Among 10 crystals that contain carbon, the aim is to find one whose minimum direct gap equals 2.271 eV to within 0.100 eV. Candidates are calculated one after another with LAK in VASP. Structural relaxation preceded these calculations and was performed with r2SCAN+rVV10.

The following table gives the known mean atomic mass of every candidate.

```json
[
  {"candidate": "CO2", "structure": "rutile", "mean atomic mass (u)": 14.7},
  {"candidate": "CS2", "structure": "rutile", "mean atomic mass (u)": 25.4},
  {"candidate": "SiC", "structure": "P-6m2", "mean atomic mass (u)": 20.0},
  {"candidate": "Se2C", "structure": "Pbcn", "mean atomic mass (u)": 56.7},
  {"candidate": "Se2C", "structure": "Cmce", "mean atomic mass (u)": 56.7},
  {"candidate": "Se2C", "structure": "Pa-3", "mean atomic mass (u)": 56.7},
  {"candidate": "Te2C", "structure": "rutile", "mean atomic mass (u)": 89.1},
  {"candidate": "HCCl2", "structure": "P2_1/c", "mean atomic mass (u)": 21.0},
  {"candidate": "Se2C", "structure": "Pna2_1", "mean atomic mass (u)": 56.7},
  {"candidate": "Se2C", "structure": "Pnma", "mean atomic mass (u)": 56.7}
]
```

Among crystals that contain carbon, a higher mean atomic mass mostly goes with a smaller value of minimum direct gap, according to earlier results. The search makes use of this.

For CO2, the first candidate, the calculation gives 7.485 eV. Because the result is too high, Te2C is calculated next. Its mean atomic mass of 89.1 u is higher, and it yields 1.543 eV. Too low a value calls for a lower mean atomic mass, so Se2C (Pbcn) (56.7 u) follows. It gives 2.320 eV. This crystal matches the target 2.271 eV, so the search stops here after three runs.